# Identification of a crystal with a prescribed elastic constant C11 among crystals that contain indium

Among 13 crystals that contain indium, the one with an elastic constant C11 of 60.5 GPa, within 8.0 GPa, is sought. The elastic constant C11 is calculated for one candidate at a time with SevenNet-l3i5 in SevenNet.

The candidates are listed below together with their mean nearest-neighbour distance, taken from earlier calculations.

```
candidate    structure  mean nearest-neighbour distance (Å)
Zn4AlInO7     P6_3/mmc                                1.982
In2CO             P3m1                                2.194
AlIn4N5            R3m                                2.097
AlGa2In2As5        R3m                                2.531
InAuTeSe          P3m1                                2.681
Mg2Ga3InO8        R-3m                                2.026
In2SbAs           P3m1                                2.728
AlGaIn2O6        P-6m2                                1.984
Ga2InAs2P         P3m1                                2.470
Al3GaIn4S12         R3                                2.453
InN          rock salt                                2.355
InNi3           I4/mmm                                2.613
GaIn2SbN2         P3m1                                2.228
```

In earlier results for crystals that contain indium, the mean nearest-neighbour distance and the elastic constant C11 mostly change in opposite directions. This relation, limited to crystals that contain indium, served as a guide in the search. A first calculation is performed for Zn4AlInO7 and yields an elastic constant C11 of 210.7 GPa. With the result above the target, Ga2InAs2P is selected next for its larger mean nearest-neighbour distance of 2.470 Å. This yields 100.1 GPa. A straight line through the last two results places the target at a mean nearest-neighbour distance of about 2.645 Å. Of the remaining candidates, InNi3 (2.613 Å) comes closest and gives 202.6 GPa. The rule of thumb is not followed by InNi3, whose result moved away from the target. Factors other than the mean nearest-neighbour distance therefore play a role, and the search is continued. As the value exceeds the target, a candidate with a larger mean nearest-neighbour distance is chosen, namely In2SbAs (2.728 Å), which yields 64.4 GPa. This crystal is thus the one sought, and no further candidates were calculated. In total, four runs were made.